Defect formation energy across germanium vacancies

There are 12 germanium vacancies to choose from. We want one whose defect formation energy is 2.6 eV, to within 0.4 eV. The defect formation energy is calculated for each candidate in turn, with the unnamed plane-wave code at the PBEsol level. The outward shift of the neighbours of every candidate is already known from earlier calculations. Here they are.

```
candidate    crystal structure                                                                               defect  mean outward shift of neighbours (Å)
Ge11Pb                    P3m1                                          Ge vacancy (site 5 of 11), cell of 47 atoms                                -0.284
GeSe2                     Fdd2                                           Ge vacancy (site 2 of 2), cell of 35 atoms                                -0.038
ZrHfGe2O8                  I-4                                           Ge vacancy (site 1 of 2), cell of 23 atoms                                 0.178
ScNbGe2O8                  I-4                                           Ge vacancy (site 1 of 2), cell of 23 atoms                                 0.103
CuIrGeS4                  Imma                                                         Ge vacancy, cell of 27 atoms                                -0.006
Ti5Ge3                P6_3/mcm                                                         Ge vacancy, cell of 31 atoms                                -0.019
Si3Ge7C4                   R3m                                           Ge vacancy (site 5 of 7), cell of 41 atoms                                -0.382
Ti3Co3SiGe2                P-6                                 Ge vacancy (next to 6 Co and 3 Ti), cell of 26 atoms                                -0.214
NiPdSiGe                P2_1/m                                                         Ge vacancy, cell of 31 atoms                                 0.009
LiGe2N3                 Cmc2_1                                                         Ge vacancy, cell of 35 atoms                                 0.134
LaRhGe3                   Fmm2  Ge vacancy (5-fold site), +1.2% biaxial strain in the (110) plane, cell of 24 atoms                                 0.032
Ca2Ge             antifluorite                                                         Ge vacancy, cell of 47 atoms                                 0.119
```

We pick candidates using earlier results for germanium vacancies. In that group, outward shifts of the neighbours and defect formation energies mostly rise together.

Candidate 1 is the Ge vacancy in ZrHfGe2O8. It gives 11.3 eV. This is too high. So we pick a crystal with a smaller outward shift of the neighbours: the Ge vacancy in Ti3Co3SiGe2, at -0.214 Å. It gives 2.8 eV. This crystal meets the target of 2.6 eV within the tolerance. We stop here, after two runs.